## Search over strain along [010] under uniaxial stress for a chosen transverse strain of TiTa2WSi4 (Pmm2)

Question: at which strain along [010] under uniaxial stress does the transverse strain of TiTa2WSi4 (Pmm2) reach 0.53 %, within 0.05 %? Answered with r2SCAN calculations in VASP. Only the settings -1, -0.5, +0.5 and +1 % are open for runs.

Initial setting +0.5 % gives -0.23 %. The last result is too low, and a crystal that is stretched in one direction usually shrinks across it. The next run therefore uses -1 % and gives 0.55 %. That is near enough to 0.53 %, so the search ends after two runs.